To find which of 11 crystals that contain phosphorus reached a band gap of 1.1 eV, within 0.1 eV, candidates were calculated singly with G0W0@HSE06 in VASP. The structures used here had first been relaxed with HSE06.

The known mean atomic mass of the candidates is shown in the following table.

```json
[
  {"candidate": "GaInAsP", "structure": "Pmm2", "mean atomic mass (u)": 73},
  {"candidate": "GaBAsP", "structure": "Pmm2", "mean atomic mass (u)": 47},
  {"candidate": "Cd2Ge2AsP3", "structure": "C2", "mean atomic mass (u)": 67},
  {"candidate": "Al4InSb4P", "structure": "I-4", "mean atomic mass (u)": 74},
  {"candidate": "Cd2Si2AsP3", "structure": "C2", "mean atomic mass (u)": 56},
  {"candidate": "Ga4InSb4P", "structure": "I-4", "mean atomic mass (u)": 91},
  {"candidate": "InB4Sb4P", "structure": "I-4", "mean atomic mass (u)": 68},
  {"candidate": "Mg2SiPbP4", "structure": "I-4", "mean atomic mass (u)": 51},
  {"candidate": "Al3GaP4", "structure": "Amm2", "mean atomic mass (u)": 34},
  {"candidate": "MgPbP2", "structure": "I-42d", "mean atomic mass (u)": 73},
  {"candidate": "Al3InP4", "structure": "Amm2", "mean atomic mass (u)": 40}
]
```

Among crystals that contain phosphorus, a higher mean atomic mass had mostly gone together with a smaller band gap in earlier results. The search made use of this.

The search began with Cd2Ge2AsP3, which gave 1.6 eV. Too high, and the search moved to a higher mean atomic mass, choosing Ga4InSb4P (91 u), which gave 1.1 eV. With that result, the search had found its crystal after two runs.